The question here is at which biaxial strain in the (001) plane the volume per atom of Cs2AgSbBr6 (Fm-3m) reaches 35.092 Å³, within 0.060 Å³. I answered it with r2SCAN calculations in GPAW 26.7.0. I could run the calculations only at the following settings: -3, -2, -1 and 0 %.

The starting point was 0 %, where the value came out as 35.549 Å³. The last result was too high, and because stretching a crystal usually gives it more volume, the following run used -2 %. It returned 34.699 Å³. A straight line through the last two runs reaches the target at about -1.1 %. The nearest available setting is -1 %, and it gave 35.120 Å³. This falls within the tolerance, and the search was complete.